The target is a minimum direct gap of 1.55 eV (within 0.05 eV) for AlAs (zinc blende). Calculations with PBE in GPAW locate the required thickness of a film with (110) faces. Geometry relaxation had been carried out with PBEsol before these calculations. We considered exclusively the values 6, 10, 14.1 and 18.1 Å.

The first run, at 14.1 Å, gives 1.38 eV.

This is too low, and one run does not indicate the direction, so a second run at 10 Å follows. It gives 1.27 eV.

Since the previous step moved away from the target, the search turns to 18.1 Å, yielding 1.53 eV.

This value is within the tolerance, and the search stops here after three runs.

In order of execution, the calculations discussed above are as follows.

```
thickness (Å)  minimum direct gap (eV)
14.1                              1.38
10                                1.27
18.1                              1.53
```